Which share of Pb replaced by Ge gives PbO2 (rutile) a volume per atom of 11.82 Å³? The tolerance is 0.20 Å³. Runs with PET-OMAD-S in UPET settle this. Each run must use one of the settings 0, 25, 50, 75 and 100 %.

The search starts at 75 %. The value there is 10.58 Å³.

The target is higher. With one run only, the way to go is unclear. The next run is at 50 %. It gives 11.80 Å³. This lies within the tolerance, and the search ends.